**The pressure needed for a given volume per atom of GaAl3N4 (P-43m)**

The question here is at which pressure the volume per atom of GaAl3N4 (P-43m) reaches 10.122 Å³, within 0.040 Å³. Calculations with PBEsol in VASP 6.6.1 answer it. Keep in mind that we can only run the calculations at 0, 4, 8, 12 and 16 GPa, so the answer has to be one of those settings.

A first run at 4 GPa gives 10.492 Å³.

The current result is too high, and pressure lowers the volume per atom. Putting those two together, the next setting to try was 12 GPa. It gave 10.133 Å³. This is close enough to the target of 10.122 Å³, and the search ends after two runs.